# Which share of Sb replaced by As brings AlGaIn2Sb4 (Pmm2) to the target volume per atom?

Using PBEsol in VASP, we look for the share of Sb replaced by As at which AlGaIn2Sb4 (Pmm2) has a volume per atom of 26.190 Å³, give or take 0.300 Å³. The settings we can compute are limited to 0, 25, 62.5, 87.5 and 100 %.

At 25 %, the first run gives 30.005 Å³. That is too high, and one run does not tell us which way to go, so we try a second run at 87.5 %. It gives 26.088 Å³. This meets the target of 26.190 Å³ within the tolerance, so no further runs are needed.